The volume per atom of crystals that contain gallium and the search for a target value

I wanted to find out which of 9 crystals that contain gallium had a volume per atom of 23.301 Å³, within 0.600 Å³. The candidates were calculated one at a time with PBE in VASP.

The mean atomic mass of each candidate was already known and is listed in the following table.

| candidate | mean atomic mass (u) |
|---|---|
| Cr4GaCuS8 (F-43m) | 42.70 |
| GaCoCuAs (Pmn2_1) | 66.78 |
| Tb10Ga4Fe3Ru3 (R3) | 116.95 |
| Ga2TlAs3 (I-4m2) | 94.77 |
| GaAlAs2 (Pmn2_1) | 61.64 |
| Al2GaN3 (Pm) | 27.62 |
| GaIn3As3P (Pm) | 83.74 |
| AlGa2Bi3 (P6_3mc) | 132.23 |
| Al6GaSb7 (R3m) | 77.42 |

Among crystals that contain gallium, a higher mean atomic mass had mostly come with a larger volume per atom in earlier results, so this trend was followed when picking candidates.

First, Al6GaSb7 was calculated, giving a volume per atom of 30.224 Å³. This was too high, so a crystal with a lower mean atomic mass was chosen next: Cr4GaCuS8, whose mean atomic mass was 42.70 u. It gave 17.728 Å³. A linear estimate from the last two results placed the target at a mean atomic mass of about 58.18 u. The nearest candidate left was GaAlAs2 (61.64 u), which gave 23.660 Å³. Since this was close enough to 23.301 Å³, this crystal was the one looked for and the search ended after three runs.